### Screening of crystals that contain hafnium for a target width of the top valence band

To identify a crystal with a width of the top valence band of 1.1 eV (tolerance 0.1 eV) among 10 crystals that contain hafnium, PBEsol calculations were run in the unnamed plane-wave code for one candidate at a time.

The table below gives the shortest interatomic distance for each candidate, as obtained in previous calculations.

<table>
<tr><th>candidate</th><th>structure</th><th>shortest distance (Å)</th></tr>
<tr><td>HfO2</td><td>CdI2 type</td><td>2.09</td></tr>
<tr><td>HfO2</td><td>P4_2/nmc</td><td>2.06</td></tr>
<tr><td>HfS2</td><td>CdI2 type</td><td>2.52</td></tr>
<tr><td>HfTiO4</td><td>P2_12_12</td><td>1.89</td></tr>
<tr><td>HfO2</td><td>Pca2_1</td><td>2.03</td></tr>
<tr><td>SrHfO3</td><td>cubic perovskite</td><td>2.05</td></tr>
<tr><td>SrHfO3</td><td>I4/mcm</td><td>2.07</td></tr>
<tr><td>HfO2</td><td>fluorite</td><td>2.18</td></tr>
<tr><td>HfO2</td><td>P2_1/c</td><td>2.04</td></tr>
<tr><td>SrHfO3</td><td>Imma</td><td>2.07</td></tr>
</table>

Among crystals that contain hafnium, earlier results showed that the width of the top valence band was mostly larger where the shortest interatomic distance was larger, and candidates were chosen accordingly.

The initial candidate, SrHfO3 (I4/mcm), gave a width of the top valence band of 0.4 eV. As the last result was too low, the search moved to a larger shortest interatomic distance and took HfO2 (fluorite) (2.18 Å), giving 1.9 eV. From the last two results, a straight line indicated a shortest interatomic distance of about 2.12 Å. Of the crystals not yet calculated, HfO2 (CdI2 type) (2.09 Å) was closest and gave 1.1 eV. This crystal met the requirement, and the search ended after three runs.